Among 10 crystals that contain indium, one is sought whose formation energy equals −0.45 eV/atom within 0.09 eV/atom. Each candidate is calculated in turn with PBEsol in Quantum ESPRESSO 7.5. The following table gives the known mean atomic mass of every candidate.

```
candidate    structure  mean atomic mass (u)
In4Ni3Au          P3m1                 104.0
Sc3InN           Pm-3m                  52.7
ScAl3In2N6        P31m                  36.6
GaIn2As2P        P-4m2                  80.0
In2AgSn2          I4mm                 115.0
InAgSO            P3m1                  67.7
VInAgF6          F-43m                  43.1
InPt2Ir         P4/mmm                 174.3
Al2GaInO6        P-3m1                  33.5
ScGa2In3As6         Cm                  81.5
```

Earlier results for crystals that contain indium show that those with a higher mean atomic mass mostly have a higher formation energy. This guides the choice of candidates.

The calculation for ScAl3In2N6, the first candidate, gives −0.96 eV/atom. The value falls short of the target. The next choice is InAgSO, which has a higher mean atomic mass of 67.7 u, and the calculation gives −0.51 eV/atom. After two runs, InAgSO is found to meet the target, with a calculated value of −0.51 eV/atom.